The aim is to find, among 14 crystals of space group Amm2, one with a maximum zone-centre phonon frequency without LO shift of 281.72 cm⁻¹ within 30.00 cm⁻¹. Candidates are calculated one at a time with MACE-MPA-0 in MACE. The volume per atom of every candidate is known from previous calculations and is tabulated as follows.

| candidate | volume per atom (Å³) |
|---|---|
| ZnBe3O4 | 8.7 |
| Li4Fe4As3P | 14.2 |
| Ti4V4CN7 | 9.1 |
| Ag3Au3Sn2 | 19.6 |
| La2Cd3Pt3 | 23.6 |
| Al5Cu | 15.6 |
| BaZr2PbO6 | 15.3 |
| CrFe2B3 | 8.0 |
| CoNi3Pd2 | 12.6 |
| Ti3CoPd2Ge3 | 15.1 |
| WGeO5 | 13.1 |
| ZrNbGe2O6 | 14.5 |
| CsLuTi2O6 | 13.1 |
| Li4Mn4As3P | 14.6 |

Earlier results for crystals of space group Amm2 show that those with a larger volume per atom mostly have a lower maximum zone-centre phonon frequency without LO shift. This guides the choice of candidates.

The search begins with CsLuTi2O6. Its maximum zone-centre phonon frequency without LO shift is calculated as 732.90 cm⁻¹.

As the value is above the target, Ag3Au3Sn2 is tried next, having a larger volume per atom (19.6 Å³). It yields 125.02 cm⁻¹.

This is too low, so a crystal with a smaller volume per atom is taken next: BaZr2PbO6, whose volume per atom is 15.3 Å³. It gives 700.79 cm⁻¹.

The result exceeds the target, so the search turns to a larger volume per atom. With Al5Cu, whose volume per atom is 15.6 Å³, the value is 285.75 cm⁻¹.

Al5Cu meets the target with 285.75 cm⁻¹, after four runs.